### Finding the strain along [100] under uniaxial stress at which W3MoO12 (Pmmm) reaches a set mean nearest-neighbour distance

Question: which strain along [100] under uniaxial stress gives W3MoO12 (Pmmm) a mean nearest-neighbour distance of 1.902 Å, within 0.001 Å? It is answered by runs with PBE in GPAW 26.7.0. The setting must be one of -1, -0.5, 0, +0.5 and +1 %, as no other runs are possible.

Run one is made at 0 % and gives 1.911 Å. So far the result is too high, and stretching a crystal usually moves its atoms apart. This points to -1 % as the next setting. It gives 1.902 Å. This is within the tolerance, so the search ends here.